Here I looked for the strain along [001] under uniaxial stress that gives GaCuSe2 (I-42d) a uniaxial stress of -0.225 GPa, allowing a deviation of 0.050 GPa. All runs used PBEsol+D3(BJ) in SIESTA 5.4.2. One thing to be aware of is that the setting cannot be varied freely. Runs are possible at -1, -0.5, +0.5 and +1 % and at no other values.

I started at +1 %, which gives 0.500 GPa.

The current result is too high, and more stretching needs more tensile stress. Putting those two together, the next setting to try was +0.5 %. It gave 0.252 GPa.

A linear estimate from the last two runs suggests -0.46 %. I ran the nearest available setting, -0.5 %, and got -0.250 GPa.

This is close enough to the target of -0.225 GPa, and the search ends after three runs.